This search concerns MnFeNi3Pd3 (P-4m2): which biaxial strain in the (001) plane brings its mean nearest-neighbour distance to 2.52 Å, within 0.01 Å? Each run is a calculation with PBEsol in VASP. Only the settings -4.5, -3, -1.5 and 0 % are available for runs.

The initial run at 0 % gives a value of 2.55 Å. The value obtained is too high. Physically, stretching a crystal usually moves its atoms apart. The search accordingly proceeds to −1.5 %, with a result of 2.54 Å. The last two runs, joined by a straight line, point to about −4.5 %. At −4.5 %, the nearest setting available, the result is 2.48 Å. By a linear estimate from the last two runs, the target lies near −2.5 %. The closest available setting, −3 %, gives 2.52 Å. Since this is within the tolerance, the search is closed, having taken four runs in total.